Finding the pressure that gives HfSiO4 (Cmmm) a chosen volume per atom

The question: at which pressure does the volume per atom of HfSiO4 (Cmmm) reach 10.19 Å³, within 0.01 Å³? Calculations with MACE-MPA-0 in MACE answer it. Runs are available only at 0, 1.5, 3 and 4.5 GPa.

At 4.5 GPa, the first run yields 10.00 Å³. At this point the value is too low. A known fact helps here: pressure lowers the volume per atom. It points the search toward 3 GPa. The value for 3 GPa is 10.06 Å³. By a linear estimate, the target lies at about -0.2 GPa. The nearest setting available is 0 GPa, which yields 10.19 Å³. This falls within the tolerance. No further runs are needed.